We want to find the share of Se replaced by S at which YCuSeO (P4/nmm) has a lattice parameter c of 8.3215 Å, give or take 0.0200 Å. To find it, we run MACE-MPA-0+D3(BJ) calculations in MACE. The available settings are limited to 0, 25, 50, 75 and 100 %.

We start at 75 % and get 8.2333 Å. That is too low, and a single run doesn't tell us which way to go, so a second run is made at 25 %. It gives 8.4446 Å. Drawing a straight line through the last two results, we expect the target near 54 %. We take the closest available setting, 50 %, and get 8.3245 Å. This is close enough to the target, and no further runs are needed.

Here is a summary of all the runs above, kept in the order in which they were carried out.

| share replaced (%) | c (Å) |
|---|---|
| 75 | 8.2333 |
| 25 | 8.4446 |
| 50 | 8.3245 |